Which biaxial strain in the (001) plane gives Al2InN3 (I-4m2) a lattice thermal conductivity at 300 K of 88 W/(m K), within 1 W/(m K)? Each run is a PET-OMat-S calculation in UPET. The available settings are -4.5, -3, -1.5 and 0 %, and no runs can be made at other values.

Run 1 at -4.5 % yields 97 W/(m K). With the first run at one end of the range and its value too high, there is only one direction left to search. -1.5 % comes next and yields 88 W/(m K). That is near enough to 88 W/(m K), so the search ends after two runs.